# Finding the share of Ta replaced by Nb that gives TaS2 (single layer) a chosen maximum zone-centre vibration frequency

At which share of Ta replaced by Nb does the maximum zone-centre vibration frequency of TaS2 (single layer) reach 390.21 cm⁻¹, within 1.00 cm⁻¹? This section answers the question with PET-OMat-S calculations in UPET 0.3.1. Calculations are available at 0, 25, 50, 75 and 100 % and at no other settings.

The first run, at 50 %, gives 381.13 cm⁻¹. The result lies too low. One point alone does not show the trend, so we add a run at 75 %, which yields 373.92 cm⁻¹.

If we draw a straight line through the last two results, it meets the target at roughly 19 %. We use the closest setting, 25 %, and obtain 387.26 cm⁻¹. We are closer now, but not yet there. Going further in the same direction, to 0 %, yields 392.03 cm⁻¹. The target 390.21 cm⁻¹ lies between the results for 0 % and 25 %, which are neighbouring settings, but neither result is within the tolerance. The closest is 0 %, with 392.03 cm⁻¹. A straight line between the two results reaches the target at about 10 %.